# On the share of Sc replaced by Ga required for a given lattice parameter c of Sc2O3 (R-3c)

For Sc2O3 (R-3c), the share of Sc replaced by Ga is sought at which the lattice parameter c equals 14.14 Å within a tolerance of 0.03 Å. The calculations are done with AM05 in SIESTA. Calculations can be carried out only at the following settings: 0, 25, 50, 75 and 100 %.

The first run, at 25 %, gives 13.98 Å.

The value is too low, but the direction in which to move is not yet known. A second run is therefore made at 0 %, giving 14.13 Å. This result is acceptable within the tolerance, which ends the search.